Among 14 crystals that contain carbon, a crystal is sought whose Fermi velocity is 1.8 ×10⁵ m/s ± 0.2 ×10⁵ m/s. Candidates are calculated one by one with PBEsol in ABINIT. All calculations use structures previously relaxed with PBE.

For every candidate the mean atomic mass is available in advance:

```
candidate         mean atomic mass (u)
Zr2CN (P4/mmm)                   52.12
NbCrCN (P3m1)                    42.73
Nb2C (CdI2 type)                 65.94
Nb2CN (Imm2)                     52.96
TaC (P6_3/mmc)                   96.48
CoBC (P-6m2)                     27.25
TaNbC2 (P4/mmm)                  74.47
VWC2 (P-6m2)                     64.70
ZrVC2 (R-3m)                     41.55
HfNbC2 (P4/mmm)                  73.85
TiVC2 (R-3m)                     30.71
NbMoCN (P3m1)                    53.72
TaVC2 (P-6m2)                    63.98
NbVC2 (P-6m2)                    41.97
```

In earlier results for crystals that contain carbon, the Fermi velocity mostly rises with the mean atomic mass: a higher mean atomic mass goes with a higher Fermi velocity. The candidates are chosen accordingly. Nb2C is calculated first. Its Fermi velocity is 3.0 ×10⁵ m/s. The result exceeds the target. The next candidate has a lower mean atomic mass: NbMoCN (53.72 u), giving 3.6 ×10⁵ m/s. The result for NbMoCN runs counter to the expected trend and moves away from the target, which shows that more than the mean atomic mass is involved. Further candidates are calculated. Since the value lies above the target, ZrVC2 is chosen for its lower mean atomic mass of 41.55 u. It yields 4.0 ×10⁵ m/s. Deviation: the result for ZrVC2 lies further from the target, although its mean atomic mass suggested otherwise. The mean atomic mass is not decisive by itself. The search is continued. Since the value lies above the target, CoBC is chosen for its lower mean atomic mass of 27.25 u. It yields 1.9 ×10⁵ m/s. This crystal is the one sought, and the search ends after four runs.